**Adjusting the share of Sn replaced by Zr to reach a set band gap in SnO2 (rutile)**

Using PBEsol in VASP, we determined the share of Sn replaced by Zr required for the band gap of SnO2 (rutile) to equal 2.5 eV within 0.1 eV. Runs are available at 0, 25, 50, 75 and 100 % and at no other settings.

An initial calculation at 100 % returned 3.6 eV.

An extreme setting was used for the first run, and its value exceeded the target. The remaining candidates therefore all lay to one side of it. Moving to 75 % gave 2.5 eV. The result is within the tolerance, and no further runs were needed. In total the search took two runs.